The task is to find a pressure for TaN (WC type). At that pressure, the lattice parameter c should be 2.8683 Å, within 0.0010 Å. Calculations with PBEsol in the unnamed plane-wave code answer this. The settings at which a calculation may be performed are restricted to 0, 3, 6 and 12 GPa.

At 0 GPa, the first run yields 2.8708 Å.
So far the result was too high. It is known that pressure usually shortens the lattice parameters. That pointed to 6 GPa as the next setting. The run gave 2.8575 Å.
Now the target is enclosed by the runs at 0 GPa and 6 GPa. The next setting, 3 GPa, sits between them. It gives 2.8640 Å.
No setting meets the target of 2.8683 Å. The target lies between the results for 0 GPa and 3 GPa. These two settings are neighbours. Neither result is within the tolerance. The closest is 0 GPa, at 2.8708 Å. A straight line between the two results reaches 2.8683 Å at about 1.1 GPa.